**Ionisation energy of GaInBiAs (R3m) as a function of thickness of a film with (11-20) faces**

At which thickness of a film with (11-20) faces does the ionisation energy of GaInBiAs (R3m) reach 4.553 eV, within 0.006 eV? Calculations with r2SCAN in VASP answer this question. For this search, the permitted settings are 6.6, 8.8, 11 and 13.2 Å and no others.

The search begins at 11 Å, which gives 4.583 eV.
Too high so far. A single run cannot show the direction, so the next run is at 6.6 Å, which gives 4.675 eV.
At 13.2 Å, on the opposite side, the result is 4.554 eV.
That is close enough to 4.553 eV, so the search stops after three runs.

All runs described above are listed below in the order in which they were made.

| thickness (Å) | ionisation energy (eV) |
|---|---|
| 11 | 4.583 |
| 6.6 | 4.675 |
| 13.2 | 4.554 |